The task is to find the pressure at which YAgO3 (P6_3cm) has a lattice parameter a of 6.423 Å. A deviation of 0.010 Å is allowed. Each run is a calculation with PBE, done in VASP 6.6.1. A calculation is possible at 0, 4, 8 and 16 GPa, but at no other setting.

At 0 GPa, the first calculation gives 6.486 Å.

We have a value that is too high. It is known that pressure usually shortens the lattice parameters. This points to 8 GPa as the next setting. That run gives 6.360 Å.

A straight line through the last two runs reaches the target at about 4.0 GPa. The nearest setting available is 4 GPa. It gives 6.418 Å.

This is within the tolerance, so the search ends.

For reference, the runs are listed below in the order in which they were made.

| pressure (GPa) | a (Å) |
|---|---|
| 0 | 6.486 |
| 8 | 6.360 |
| 4 | 6.418 |